The search concerned KBr (rock salt): at which biaxial strain in the plane normal to [111] would its volume per atom be 38.03 Å³, within 0.06 Å³? It was carried out with PBE in the unnamed plane-wave code. Only the settings -1.25, 0, +0.42, +0.83, +1.67 and +2.08 % were open to calculation.

Starting at +1.67 %, the calculation gave 38.31 Å³. The value obtained so far was too high. Since stretching a crystal usually gives it more volume, the next run used +0.42 %, which gave 37.85 Å³. A straight line through the two most recent runs met the target at roughly +0.91 %. Since +0.83 % was the nearest available setting, it was taken next. It gave 38.00 Å³. This lay within the tolerance of the target, and the search ended there after three runs.